The density was to come to 5.9 g/cm³, within 0.1 g/cm³, for one of 13 crystals that contain boron. The candidates were calculated singly with PBE+D3(BJ) in VASP. Each candidate's mean atomic mass, known beforehand, is given in the table below.

```
candidate,mean atomic mass (u)
BN (P-1),12
ZrB (rock salt),51
Al2BP (P3m1),24
CePt3B (P4mm),147
Be2B (antifluorite),10
TiB2 (P6/mmm),23
BN (R3m),12
BN (zinc blende),12
BN (Cm),12
BC (C2/m),11
TiB4 (P6/mmm),18
MgB2 (P6/mmm),15
B12N11 (Cm),12
```

The choice was guided by earlier results for crystals that contain boron, in which a higher mean atomic mass mostly went with a higher density.

MgB2 came first and gave a density of 2.7 g/cm³. This was too low, so a crystal with a higher mean atomic mass came next: ZrB, whose mean atomic mass was 51 u. It gave 5.9 g/cm³. This crystal met the target within the tolerance, so the search ended here.